The question here is which of the 15 crystals that contain cobalt comes to a density of 8.843 g/cm³, to within 0.300 g/cm³. Calculations are done one candidate at a time, with PET-OMat-S in UPET.

The mean atomic mass of each candidate is already known and is listed below.

```
candidate            mean atomic mass (u)
LuCo6Ge6 (P6/mmm)                    74.2
FeCo6Ni5 (P3m1)                      58.6
AlCo2Ge2 (P-3m1)                     58.0
Al3CoIr4 (P3m1)                     113.6
VCoNiSi6 (I4mm)                      37.5
TiAl2Co (Pmn2_1)                     40.2
Fe2Co2NiPd (P3m1)                    65.8
AlFe2Co (P4/mmm)                     49.4
CoRh (NiAs type)                     80.9
Al6Co2AgIr3 (P-3m1)                  80.4
TiAlCoPt (P4mm)                      82.2
Ga2CoCu (Heusler)                    65.5
AlCoCu (Pmmm)                        49.8
Co3Au3Sn2 (Pmm2)                    125.6
CeCo3Ag2 (P6/mmm)                    88.8
```

Earlier work on crystals that contain cobalt suggests that their mean atomic masses and densities mostly rise together, a higher mean atomic mass going with a higher density. That guided the selection here. A first calculation for Co3Au3Sn2 returns 12.587 g/cm³. To bring the value down, a candidate with a lower mean atomic mass is needed. TiAlCoPt, whose mean atomic mass is 82.2 u, gives 9.663 g/cm³. As the result exceeds the target, the next candidate has a lower mean atomic mass. LuCo6Ge6 (74.2 u) yields 9.172 g/cm³. Taking the last two results as points on a straight line places the target at a mean atomic mass near 68.8 u. With 65.8 u, Fe2Co2NiPd is the nearest remaining candidate. It gives 9.249 g/cm³. Fe2Co2NiPd did not follow the expected tendency and moved away from the target, so mean atomic mass is only a partial guide. Further candidates follow. With the result too high, the next choice is FeCo6Ni5, which has a lower mean atomic mass (58.6 u). The calculation gives 8.960 g/cm³. As this is close enough to the target of 8.843 g/cm³, no further crystals were examined.